Calculations with r2SCAN in the unnamed plane-wave code, one candidate at a time, are used to find which of 11 lead-doped crystals that contain oxygen has a substitution energy of 7.7 eV, allowing 0.3 eV.

The table below gathers the change in volume per atom of each candidate, taken from earlier calculations.

```
candidate,crystal structure,defect,change in volume (%)
Sr4SnO6,R-3c,"Pb-doped, cell of 44 atoms",1.0
VO2,P4_2/mnm,"Pb-doped, cell of 24 atoms",5.4
LaBiTeO2,I4mm,"Pb-doped, cell of 25 atoms",2.9
Zn3Al2SnO8,Cm,"Pb-doped, cell of 28 atoms",6.8
In2O3,R3m,"Pb-doped, cell of 35 atoms",1.5
AlGaO3,R3c,"Pb-doped, cell of 40 atoms",5.0
GeNi2O4,spinel,"Pb-doped, cell of 28 atoms",4.5
Zn2GaNO2,Cmc2_1,"Pb-doped, cell of 36 atoms",3.2
SiO2,P4_12_12,"Pb-doped, cell of 24 atoms",5.6
MgGaInO4,R3m,"Pb-doped, cell of 28 atoms",2.3
Bi2TeO2,I4/mmm,"Pb-doped, cell of 25 atoms",2.3
```

In earlier calculations on lead-doped crystals that contain oxygen, a larger change in volume per atom has mostly been accompanied by a higher substitution energy, which gives the search a sensible direction.

1. The calculation begins with Pb-doped LaBiTeO2 and returns 0.0 eV.
2. The result falls short, which calls for a crystal with a larger change in volume per atom. The choice falls on Pb-doped SiO2, at 5.6 %, and the calculation gives 7.7 eV.

That falls inside the tolerance, so this is the crystal the search set out to find.